## Finding the right biaxial strain in the (010) plane for a chosen band gap in HfTiSi2O8 (Pmmm)

The question here is which biaxial strain in the (010) plane brings the band gap of HfTiSi2O8 (Pmmm) to 1.18 eV, within 0.01 eV. We answer it with PBEsol calculations in SIESTA 5.4.2. These calculations start from structures that had already been relaxed with another method, r2SCAN. Runs are possible at -4.5, -3, -1.5 and 0 %, and at no other settings.

The first run, at 0 %, gives 1.42 eV. The opening run sat at one end of the range of settings, and its value was too high. With only one direction left to explore, we move to -1.5 %, which produces 1.36 eV. The step was in the right direction but too short, so we go on to -4.5 % and get 1.18 eV. With this result inside the tolerance, the search is complete after three runs.